### Effect of share of Si replaced by Ge on the lattice parameter b of Si3SnO8 (C2), with a target value in view

At which share of Si replaced by Ge does the lattice parameter b of Si3SnO8 (C2) reach 6.9968 Å, within 0.0080 Å? I answer this with PBEsol calculations in the unnamed plane-wave code. The settings I can compute are limited to 0, 33.3, 66.7 and 100 %.

Run one, at 0 %: 7.1672 Å. My first run used the setting at one end of the range, and its result came out too high. That leaves only settings on one side, so I ran 66.7 % next, which gives 7.0268 Å. The last step went the right way but not far enough, so I go on to 100 %. It gives 7.0001 Å. This result lies within the tolerance of the target, and I stop after three runs.

The table below lists every run described above, in the order I made them.

| share replaced (%) | b (Å) |
|---|---|
| 0 | 7.1672 |
| 66.7 | 7.0268 |
| 100 | 7.0001 |